Goal for MgSiO3 (Cmcm): find the biaxial strain in the (001) plane at which its volume per atom reaches 8.05 Å³, within 0.02 Å³. We calculate this with PET-OMAD-S in UPET 0.3.1. The available settings are limited to -3, -2, -1 and 0 %, and the answer must be sought among these.

Starting point 0 %, result 8.19 Å³. The value so far is too high. Since stretching a crystal usually gives it more volume, the next run uses −1 %, which gives 8.06 Å³. That is within the tolerance, so the search stops here after two runs.